The exercise asked at which thickness of a film with (10-10) faces the work function of V2AlC (P6_3/mmc) reached 3.60 eV, within 0.03 eV. Calculations with PBEsol in SIESTA 5.4.2 were used to answer it. Calculations were limited to the settings 5, 7.5, 10 and 12.5 Å.

At 5 Å, the first calculation gave 4.06 eV. With the first run at the end of the available range and its result too high, every remaining candidate lay on one side. We took 10 Å next and obtained 3.42 eV. With the target between the values at 5 Å and 10 Å, the next setting was 7.5 Å, in between. It gave 3.58 eV. This fell within the tolerance, so the search was complete after three runs.